Finding the biaxial strain in the (001) plane that gives NbGaO4 (Cmmm) a chosen volume per atom

The volume per atom of NbGaO4 (Cmmm) is to reach 11.529 Å³ within 0.010 Å³. The biaxial strain in the (001) plane needed is found by calculations with PBE in VASP. Of all settings, only 0, +0.5, +1 and +1.5 % can be used for runs.

Run 1 at 0 %: 11.272 Å³. The value so far is too low. Since stretching a crystal usually gives it more volume, the next setting is +0.5 %, which gives 11.357 Å³. A straight line through the last two results points to about +1.51 %. The nearest setting, +1.5 %, gives 11.531 Å³. That matches 11.529 Å³ within tolerance, and the search stops here, after three runs.